For Al2Co (CdI2 type), the share of Al replaced by Ga is varied until the calculated lattice parameter a equals 2.844 Å within 0.002 Å. All runs use SevenNet-l3i5 in SevenNet. Calculations are available only at the following settings: 0, 5.56, 12.5 and 25 %.

The starting point is 25 %. The result there is 2.874 Å. With the first run at the limit of the range giving too high a value, the remaining settings all lie on one side of it. Of these, 12.5 % is taken next. The result is 2.853 Å.

Drawing a straight line through the two most recent results gives an estimate of about 7.1 %. At 5.56 %, the nearest setting available, the value is 2.845 Å. The result agrees with the target of 2.844 Å within the tolerance, so no further runs are needed.

A summary of the runs, arranged in the order in which they were made, is given in the following table.

| share replaced (%) | a (Å) |
|---|---|
| 25 | 2.874 |
| 12.5 | 2.853 |
| 5.56 | 2.845 |